**Finding the thickness of a film with (10-10) faces for a target work function in Zr2AlN (P6_3/mmc)**

The question is at which thickness of a film with (10-10) faces the work function of Zr2AlN (P6_3/mmc) reaches 3.31 eV, within 0.02 eV. Calculations with AM05 in SIESTA answer it. All structures had already been relaxed with PBEsol. This is a different method from the one used for the values. Calculations are available only at 5.6, 8.4, 11.2 and 14 Å.

At 14 Å, the first run gives 3.18 eV. The first run was made at a setting at one end of the range, and its value was too low, so only settings on one side remain. The next run therefore uses 11.2 Å, which gives 3.19 eV. The direction was right, but the step was too short. We go further, to 5.6 Å. This gives 3.53 eV. One result is above the target and one below, at 5.6 Å and 11.2 Å. The next run uses 8.4 Å, a setting between them. The result is 3.30 eV. The result lies within the tolerance. The search took four runs in total.

The table below gives each run in turn. The sequence matches the order of the work.

```
thickness (Å)  work function (eV)
14                           3.18
11.2                         3.19
5.6                          3.53
8.4                          3.30
```